The question is which of 11 crystals that contain lanthanum has an effective electron mass of 1.87 mₑ, within 0.03 mₑ. We calculate the effective electron mass with SCAN in VASP 6.6.1, one candidate at a time. The structures weren't relaxed again. They had been relaxed with PBEsol before. We can start from what earlier calculations tell us, namely the band gap of each candidate:

```
candidate	band gap (eV)
La2Zr2O7 (Fd-3m)	4.4
La4Zr3O12 (R-3)	4.5
KLaZr2O6 (P4/mmm)	3.6
LaNbPb2O6 (Fm-3m)	1.9
LaYTe3 (P3m1)	1.0
La3YSc4O12 (Im-3m)	3.1
LaYAl2O6 (I-42m)	4.2
KLaO2 (P6_3/mmc)	1.5
La2ScAlO6 (Fm-3m)	3.7
La2PbS4 (I-42d)	2.5
LaYSe3 (P3m1)	2.0
```

For crystals that contain lanthanum, the band gap and the effective electron mass have mostly risen together in earlier results: a larger band gap, a larger effective electron mass. That tells us where to look next.

The first candidate is La2PbS4, which gives 0.50 mₑ.

The value is below the target, so we move to La2Zr2O7, with its larger band gap of 4.4 eV. It gives 1.05 mₑ.

Too low. We go to a larger band gap and take La4Zr3O12, whose band gap is 4.5 eV. That gives 1.88 mₑ.

Since the result is within the tolerance of the target value, this is the crystal we wanted.